# Finding the share of Te replaced by Se that gives ZnTe (zinc blende) a wanted density

At which share of Te replaced by Se does the density of ZnTe (zinc blende) reach 5.79 g/cm³, within 0.02 g/cm³? We answer this with PBEsol calculations in GPAW. Keep in mind that runs can be done at 0, 25, 50, 75 and 100 % and nowhere in between.

The first run, at 50 %, gives 5.61 g/cm³. This is below the target, but one point does not give a direction. A second run at 100 % gives 5.37 g/cm³. The result moved away from the target. The next run is on the other side, at 25 %, and gives 5.70 g/cm³. Draw a straight line through the last two results: it hits the target near 5 %. The nearest setting we can use is 0 %, and it gives 5.78 g/cm³. That is close enough to 5.79 g/cm³, so we stop.

The table below lists all runs described above, in the order in which they were made.

```
share replaced (%)  density (g/cm³)
50                             5.61
100                            5.37
25                             5.70
0                              5.78
```